**Finding the biaxial strain in the (0001) plane that gives Li2MgMnPd4 (R-3m) the density we want**

At which biaxial strain in the (0001) plane does Li2MgMnPd4 (R-3m) reach a density of 7.992 g/cm³, within 0.020 g/cm³? We answer that by running PBEsol calculations in VASP. We can only run it at -3.6, -2.4, -1.2 and 0 %, so those are the settings to pick from.

Starting at 0 %, we get 7.760 g/cm³.

So far the result is too low. The physics helps here: stretching a crystal usually lowers its density. Following that, we pick -2.4 %, which comes out at 8.005 g/cm³.

This result meets the target within the tolerance, and with two runs made, we're finished.